In this exercise we ask at which biaxial strain in the (100) plane the mean nearest-neighbour distance of Sr4LiMg (I422) reaches 3.571 Å, within 0.004 Å. We answer the question with MACE-MPA-0 calculations in MACE. The set of possible settings is fixed: runs can be made at -1.5, 0, +1.5 and +3 %, but not at any other value.

At 0 %, where we start, the calculation gives 3.607 Å. Our current result is too high, and we know that stretching a crystal usually moves its atoms apart. This tells us which side of the range to search, and the next run, with -1.5 %, gives 3.572 Å. This result is within the tolerance, which completes the search.